A substitution energy of −1.328 eV, within 0.200 eV, is wanted from one of 11 point defects in crystals that contain magnesium. Calculations with PET-OMat-S in UPET 0.3.1 test the candidates one after another. Each candidate's change in volume per atom, taken from earlier calculations:

```json
[
  {"candidate": "Mg2CdSnSe4", "crystal structure": "P4/mmm", "defect": "In-doped, cell of 32 atoms", "change in volume (%)": 0.593},
  {"candidate": "MgZn4Se4S", "crystal structure": "R3m", "defect": "Li-doped, cell of 30 atoms", "change in volume (%)": 0.832},
  {"candidate": "Mg3SeS2", "crystal structure": "P3m1", "defect": "As-doped, cell of 24 atoms", "change in volume (%)": 2.183},
  {"candidate": "RbMgBO3", "crystal structure": "P6_3/mmc", "defect": "Zn-doped, cell of 36 atoms", "change in volume (%)": 6.211},
  {"candidate": "ScAlMgO4", "crystal structure": "R3m", "defect": "Zn-doped, cell of 28 atoms", "change in volume (%)": 1.942},
  {"candidate": "MgZnSiO4", "crystal structure": "I2_12_12_1", "defect": "Al-doped, cell of 28 atoms", "change in volume (%)": -0.429},
  {"candidate": "Mg3AlPt2", "crystal structure": "Fd-3m", "defect": "Au-doped, cell of 24 atoms", "change in volume (%)": 0.967},
  {"candidate": "MgCd2SeS2", "crystal structure": "Cm", "defect": "Cl-doped, −2.4% biaxial strain in the (11-20) plane, cell of 24 atoms", "change in volume (%)": 1.526},
  {"candidate": "LiMgP", "crystal structure": "half-Heusler", "defect": "Se-doped, cell of 48 atoms", "change in volume (%)": 1.085},
  {"candidate": "MgCu4Sn", "crystal structure": "F-43m", "defect": "Sb-doped, cell of 24 atoms", "change in volume (%)": 0.509},
  {"candidate": "Mg2CuAgAs2", "crystal structure": "P-4m2", "defect": "Ge-doped, cell of 24 atoms", "change in volume (%)": 0.073}
]
```

Earlier results on point defects in crystals that contain magnesium show change in volume per atom and substitution energy rising together in most cases. So a larger change in volume per atom points to a higher substitution energy. Cl-doped MgCd2SeS2 is tried first. Its substitution energy is 0.114 eV. Since the value is too high, the next candidate has a smaller change in volume per atom. That is In-doped Mg2CdSnSe4, with 0.593 %. Its result is 0.220 eV. The result for In-doped Mg2CdSnSe4 went the wrong way. The change in volume per atom does not fully control the result. The search continues. We need to come down, so we choose Al-doped MgZnSiO4, whose change in volume per atom is smaller, at −0.429 %. This gives −1.377 eV. The target was −1.328 eV, and this crystal meets it. We stop after three runs.